**Finding the shear strain between [100] and [001] that gives BaTiO3 (Amm2) a target minimum direct gap**

At which shear strain between [100] and [001] does BaTiO3 (Amm2) attain a minimum direct gap of 4.318 eV, within 0.002 eV? HSE06 calculations in the unnamed plane-wave code address this. All structures had previously been relaxed at the r2SCAN level. We considered exclusively the values 0, +1.12, +2.25 and +3.38 %.

Starting from 0 %, the result is 4.185 eV.

Here the first setting, taken from one end of the range, gave too low a result. Consequently, the search moves to +1.12 %, which gives 4.285 eV.

Still short of the target after a step in the right direction, the search continues at +3.38 %, yielding 4.317 eV.

The result agrees with the target of 4.318 eV within the tolerance, and the search is complete.

The table below collects every run reported here, ordered as carried out.

```
strain (%),minimum direct gap (eV)
0,4.185
1.12,4.285
3.38,4.317
```